Let us find, among 12 crystals that contain titanium, one whose bulk modulus is 205.4 GPa within 7.0 GPa. We calculate the candidates one by one with LDA in SIESTA 5.4.2. Here is the volume per atom of each candidate, taken from earlier calculations.

```json
[
  {"candidate": "Ba2TiPbO6 (Fm-3m)", "volume per atom (Å³)": 13.77},
  {"candidate": "TiVN2 (P-3m1)", "volume per atom (Å³)": 8.89},
  {"candidate": "SrCaTi2O6 (Fm-3m)", "volume per atom (Å³)": 11.30},
  {"candidate": "TiZn2 (cubic Laves)", "volume per atom (Å³)": 13.92},
  {"candidate": "TiSnBr6 (Fm-3m)", "volume per atom (Å³)": 37.92},
  {"candidate": "TiTaSi2 (P-6m2)", "volume per atom (Å³)": 14.82},
  {"candidate": "BaSrTi2O6 (Fm-3m)", "volume per atom (Å³)": 11.93},
  {"candidate": "TiSnCl6 (Fm-3m)", "volume per atom (Å³)": 32.29},
  {"candidate": "TiSiO4 (F-43m)", "volume per atom (Å³)": 20.23},
  {"candidate": "TiSnF6 (Fm-3m)", "volume per atom (Å³)": 18.63},
  {"candidate": "CaTiO3 (cubic perovskite)", "volume per atom (Å³)": 11.06},
  {"candidate": "TiTeSe (P3m1)", "volume per atom (Å³)": 22.62}
]
```

Earlier results for crystals that contain titanium show that those with a larger volume per atom mostly have a lower bulk modulus. We use this to guide the choice. As a first try we take TiSnBr6. The calculated bulk modulus is 31.5 GPa. Being below the target, the result points to a smaller volume per atom. For TiSiO4 (volume per atom 20.23 Å³), the calculation gave 121.9 GPa. This is too low, so a crystal with a smaller volume per atom is chosen next: BaSrTi2O6, with a volume per atom of 11.93 Å³. It gives 195.6 GPa. A straight line through the last two results puts the target at a volume per atom of about 10.83 Å³. Of the remaining candidates, CaTiO3 comes nearest (11.06 Å³), and it gives 205.1 GPa. The result is close enough, so the search can stop here with this crystal.